The task is to find, among 11 crystals of three elements, a crystal with a Young's modulus of 45.5 GPa, within 10.0 GPa. The Young's modulus is computed for one candidate after another, using PET-MAD-S 1.6 in UPET.

Earlier calculations give the mean nearest-neighbour distance of each candidate. The table below lists these values.

| candidate | structure | mean nearest-neighbour distance (Å) |
|---|---|---|
| TiTaAl6 | P-6m2 | 2.720 |
| TaNb3N5 | Cm | 2.106 |
| LiZnN | P-43m | 2.127 |
| TiTa5C6 | Pmmm | 2.210 |
| Mg4PbS5 | I4/mmm | 2.574 |
| La4Mg3Zn | Im-3m | 3.403 |
| Zr2AlP | Pmn2_1 | 2.594 |
| Al5InN6 | Cm | 1.904 |
| ZrTaN2 | P-6 | 2.161 |
| GaCuTe2 | I-42d | 2.592 |
| ZrHfN2 | P3m1 | 2.265 |

Earlier results give us a guide for crystals of three elements. In them, the mean nearest-neighbour distance and the Young's modulus mostly move in opposite directions. So a larger mean nearest-neighbour distance points to a lower Young's modulus.

1. The search begins with Zr2AlP, which gives 201.2 GPa.
2. We are above the target. We therefore move to a larger mean nearest-neighbour distance. The candidate La4Mg3Zn has 3.403 Å and gives 39.9 GPa.

The result agrees with the target 45.5 GPa within the tolerance. The search ends with this crystal after two runs.